Using SevenNet with SevenNet-l3i5, we look for the biaxial strain in the (0001) plane at which the density of Cu4Pt (R-3m) comes to 11.51 g/cm³, to within 0.01 g/cm³. Sampling is restricted to 0, +0.5, +1 and +1.5 %, with nothing in between.

At +1.5 %, the first run gives 11.32 g/cm³. It is known that stretching a crystal usually lowers its density. With the current value too low, that points to +0.5 %, and the run there gives 11.45 g/cm³. A straight line through the last two runs reaches the target at about +0.04 %. The nearest available setting, 0 %, gives 11.51 g/cm³. This falls within the tolerance, so the search for 11.51 g/cm³ ends with three runs.